This section determines the strain along [11-20] under uniaxial stress that gives Sn3N4 (P6_3/m) a uniaxial stress of −1.556 GPa, within 0.200 GPa, from MACE-MPA-0 calculations in MACE 0.3.16. The available settings are limited to -1.5, -0.75, +0.75 and +1.5 %.

A first run at −0.75 % gives a value of −0.839 GPa. We know that more stretching needs more tensile stress. As the present value is too high, the search continues with −1.5 % and obtains −1.686 GPa.

This lies within the tolerance of the target, and the search ends here. By interpolation, the value would equal −1.556 GPa at approximately −1.385 %.